Target: a band gap of 4.89 eV, within 0.10 eV, among 13 crystals that contain germanium. Candidates are computed in turn with PBE in SIESTA. All crystal structures had been relaxed with another method, PBEsol, before these runs.

Known mean atomic mass of the candidates:

| candidate | structure | mean atomic mass (u) |
|---|---|---|
| SiGe9 | R3m | 68.2 |
| SnGeSiC | R3m | 57.9 |
| HfGe5N4O6 | Cm | 43.4 |
| Ta5Nb5Ge6 | Cm | 112.8 |
| ZrGeO4 | P-4m2 | 38.0 |
| Ni4Ir4Si5Ge3 | Pm | 85.1 |
| Ti4Pd7Ge6 | Im-3m | 80.7 |
| TiGeO4 | Pnc2 | 30.7 |
| ZrSi5Ge6 | C2 | 55.6 |
| ZrNiGe2 | Pmc2_1 | 73.8 |
| ZnCdGeSnO6 | R3 | 46.5 |
| Si3GeO8 | P3 | 23.7 |
| Ti2SiGe | P2_1/m | 49.1 |

For crystals that contain germanium, earlier results suggest that the band gap is mostly smaller where the mean atomic mass is higher, so the choice follows the mean atomic mass.

The search starts with HfGe5N4O6, which gives 1.41 eV.

The result is too low. Next comes Si3GeO8, whose mean atomic mass is lower (23.7 u). It gives 4.87 eV.

This is the crystal that was wanted, and the search ends.